This section finds the biaxial strain in the (100) plane giving ZrTiO4 (Cmmm) a mean nearest-neighbour distance of 1.986 Å, within 0.001 Å, using optB88-vdW calculations in SIESTA 5.4.2. No runs are provided outside the set -2.4, -1.6, -0.8 and 0 %.

Starting value: 2.002 Å at 0 %. -1.6 % is chosen next. The value so far is too high, and stretching a crystal usually moves its atoms apart. The run with -1.6 % gives 1.994 Å. The change was in the right direction but short of the target. At -2.4 %, the result is 1.986 Å. The result matches 1.986 Å within the tolerance. The search ends after three runs.